### TiAg (P4/nmm): Fermi velocity as controlled by strain along [001] under uniaxial stress

The aim is to find the strain along [001] under uniaxial stress at which TiAg (P4/nmm) has a Fermi velocity of 3.304 ×10⁵ m/s (tolerance 0.030 ×10⁵ m/s). Calculations were run with PBEsol in Quantum ESPRESSO 7.5. The available settings are limited to 0, +0.75, +1.5 and +2.25 %.

Run 1 is at +2.25 % and gives 3.110 ×10⁵ m/s.

An undershoot at the very first run, which used the outermost setting, leaves a single direction open. Moving one step in that direction, to +1.5 %, gives 3.294 ×10⁵ m/s.

This is within the tolerance of the target, so the search ends here.